### Picking one of the crystals that contain cadmium by its band gap

Which of 12 crystals that contain cadmium has a band gap of 0.839 eV, within 0.200 eV? To find out, we calculate the band gap for one candidate after another with r2SCAN in VASP 6.6.1. These calculations start from structures that had already been relaxed with PBEsol. The mean atomic mass is already known for every candidate and is listed below.

```
candidate,structure,mean atomic mass (u)
MgCdF4,P4/mmm,35
Ba3CdO4,Pm-3m,74
CdP2,I4_122,58
ZnCdTeSe,R3m,96
CdHgS2,Cm,94
TaCdSbO6,F-43m,57
Ca2AlCd2As,P-6,68
Zn3CdSe4O12,P-1,41
Cd5Te2SeS2,R3m,96
CaLaCd2,Heusler,101
In2CdSnSb4,Cm,118
CdTiO3,R3c,42
```

The choice is guided by a pattern seen in earlier results for crystals that contain cadmium: a higher mean atomic mass mostly comes with a smaller band gap.

The first candidate is CaLaCd2, and its band gap comes out as 0.000 eV.

Below target. The next choice is CdHgS2, with a lower mean atomic mass of 94 u. Its result is 0.735 eV.

Since the result agrees with the target value, 0.839 eV, within the tolerance, this is the crystal we wanted.